### Rb2PdC2 (P-3m1): the share of Rb replaced by Cs that gives a chosen entropy at 298 K

For Rb2PdC2 (P-3m1), the share of Rb replaced by Cs is sought at which the entropy at 298 K equals 38.82 J/(K·mol of atoms) to within 0.10 J/(K·mol of atoms). The runs use PBEsol in VASP 6.6.1. Calculations can be done at 0, 25, 50, 75 and 100 % and at no other setting.

The first value, obtained at 50 %, is 37.56 J/(K·mol of atoms). With the value too low and the direction unknown after one run, the next run is at 100 %. It yields 38.80 J/(K·mol of atoms). The result lies close enough to 38.82 J/(K·mol of atoms), so the search stops after two runs.